NbWCN (Pmm2) and the shear strain between [010] and [001] needed for a target mean nearest-neighbour distance

We look for the shear strain between [010] and [001] that brings the mean nearest-neighbour distance of NbWCN (Pmm2) to 2.189 Å, within 0.001 Å, using PET-OMat-S calculations in UPET 0.3.1. We can compute the crystal only at 0, +2.25, +4.5 and +6.75 %.

At +2.25 %, the calculation returns 2.200 Å. That is too high, and one run does not show which way to go, so we try +4.5 %. It gives 2.194 Å. Fitting a straight line to the last two runs, we expect the target at about +6.4 %. The run at +6.75 %, the nearest setting, returns 2.189 Å. The value falls inside the tolerance around the target, which ends the search after three runs.